**Search over strain along [11-20] under uniaxial stress for a chosen minimum direct gap of BN (P6_3/mmc)**

This section looks for the strain along [11-20] under uniaxial stress that gives BN (P6_3/mmc) a minimum direct gap of 3.407 eV, within 0.007 eV. All runs use LDA in GPAW. Calculations are available only at -2.4, -1.2, 0, +1.2 and +2.4 %.

A first calculation at 0 % yields 3.365 eV.
The value so far is below the target. The direction of change is not yet known. A second run at -2.4 % gives 3.406 eV.
This value is close enough to the target. The search is complete.